### Hf2TiNbO8 (P-42m): strain along [001] under uniaxial stress needed for a given transverse strain

Target: a transverse strain of -0.21 % (within 0.04 %) for Hf2TiNbO8 (P-42m). The strain along [001] under uniaxial stress is varied and each setting is calculated with MACE-MPA-0 in MACE. Calculations are available only at -1.6, -0.8, +0.8 and +1.6 %.

At +1.6 %, the starting point, the result is -0.41 %. The value so far is too low. Since a crystal that is stretched in one direction usually shrinks across it, the next run uses +0.8 %, which gives -0.21 %. The result lies within the tolerance, and the search stops here.